### Volume per atom of FePI (Pmn2_1) as a function of strain along [010] under uniaxial stress

Below, the strain along [010] under uniaxial stress is varied for FePI (Pmn2_1) until its volume per atom lies within 0.020 Å³ of 17.395 Å³. The calculations were done in VASP with PBEsol+U. Keep in mind that runs exist for -2, -1, 0, +1 and +2 % only.

At 0 %, the first run gives 17.492 Å³. The value so far is too high. Since stretching a crystal usually gives it more volume, the next run moves to -2 %, which gives 17.300 Å³.

A straight line through the last two runs reaches the target at about -1.0 %. The nearest setting available is -1 %, which gives 17.397 Å³. Since this is within the tolerance, the search is complete.